### Which of the crystals of space group P-4m2 meets a target Fermi velocity

Target: a Fermi velocity of 4.16 ×10⁵ m/s, within 0.10 ×10⁵ m/s. Candidates: 10 crystals of space group P-4m2. Method: r2SCAN in VASP, one candidate per run.

From earlier calculations, the candidates have the following volumes per atom:

| candidate | volume per atom (Å³) |
|---|---|
| TaSiGe2 | 23.2 |
| GaSbAs2 | 27.9 |
| Pt2IN | 18.9 |
| GaSbP2 | 24.8 |
| Al2TeC | 18.8 |
| TlCuO2 | 14.3 |
| AlSbAs2 | 27.7 |
| Ga2SbN | 18.9 |
| HfMoC2 | 14.1 |
| ZnCuS2 | 18.4 |

Among crystals of space group P-4m2, earlier results link a larger volume per atom to a higher Fermi velocity in most cases. The search uses this.

The first candidate is Ga2SbN, with a Fermi velocity of 6.19 ×10⁵ m/s.

The value exceeds the target, which points to a smaller volume per atom. HfMoC2, with 14.1 Å³, gives 4.21 ×10⁵ m/s.

The search ends here. This crystal meets the target of 4.16 ×10⁵ m/s.